## The effective electron mass of crystals that contain tin: a screening study

To identify which of 15 crystals that contain tin has an effective electron mass of 0.32 mₑ, within 0.01 mₑ, candidates are calculated singly with r2SCAN+D3(BJ) in VASP 6.6.1. The calculations used structures previously relaxed with PBE+D3(BJ). For each candidate, the band gap from previous calculations is given in the table below.

```
candidate         band gap (eV)
SnPbSbP (R3m)             0.565
Sn5Se7S3 (Cm)             0.874
GeSn2Se4S2 (Cm)           0.468
Sn3Se5S (R3)              0.741
ZnSn3O4 (Pmm2)            0.703
GeSnSeS3 (Pm)             0.726
ZnSn3O4 (P4mm)            1.160
SnPb3I8 (P2/m)            2.334
GeSnSe3S (Cm)             0.384
ZnSnO2 (P4mm)             1.717
SiSnSe2S2 (Pm)            0.400
Mg2SnBr6 (C2/m)           2.927
GeSnSe2S2 (P2/m)          0.490
GeSnS4 (P2/m)             1.089
ZnSnO2 (P4/nmm)           1.502
```

Earlier results for crystals that contain tin show that a larger band gap mostly comes with a larger effective electron mass. This trend guides the choice of candidates.

The search starts with ZnSn3O4 (Pmm2), which gives 0.47 mₑ. This is above the target, so the next candidate has a smaller band gap: GeSnSe3S, with a band gap of 0.384 eV. It gives 0.32 mₑ. The result agrees with the target of 0.32 mₑ within the tolerance. The search ends with this crystal.